This search looks for the pressure at which the lattice parameter c of KPrH2 (P-3m1) comes to 6.73 Å, to within 0.01 Å. PBEsol calculations, run in the unnamed code. Runs are possible only at 0, 1.5, 3 and 4.5 GPa.

Run 1: 0 GPa, result 6.84 Å. As pressure usually shortens the lattice parameters, a value that is too high calls for a step toward 3 GPa. That run gives 6.65 Å.

A straight line through the last two runs reaches the target near 1.7 GPa. Nearest available setting 1.5 GPa gives 6.73 Å. The target is met within tolerance after three runs. No further runs.